The aim is to find, among 8 crystals that contain cadmium, one with a Debye temperature of 180.71 K, within 3.00 K. Candidates are calculated one at a time with r2SCAN in GPAW 26.7.0. Earlier calculations give the mean nearest-neighbour distance for each candidate, as listed below.

| candidate | structure | mean nearest-neighbour distance (Å) |
|---|---|---|
| CdSe | zinc blende | 2.6526 |
| Cd3TeS2 | P3m1 | 2.5854 |
| ZnCdHgS3 | P3m1 | 2.4373 |
| CdGeAs2 | I-42d | 2.4952 |
| Cd2Hg2SeS3 | Pmm2 | 2.5656 |
| CdSnAs2 | I-42d | 2.6315 |
| Cd2HgTe2S | P3m1 | 2.6927 |
| MgCdHgTe3 | P3m1 | 2.8188 |

The choice is guided by earlier results for crystals that contain cadmium: those with a larger mean nearest-neighbour distance mostly have a lower Debye temperature.

The first candidate is CdSnAs2, with a Debye temperature of 234.22 K. Since the result is too high, MgCdHgTe3 is chosen for its larger mean nearest-neighbour distance (2.8188 Å). It gives 159.36 K. Cd2HgTe2S follows, as its mean nearest-neighbour distance of 2.6927 Å is smaller and the last result was too low. The result is 160.91 K. Since the result is too low, CdSe is chosen for its smaller mean nearest-neighbour distance (2.6526 Å). It gives 182.71 K. Here the result falls within the tolerance, identifying this crystal as the one looked for.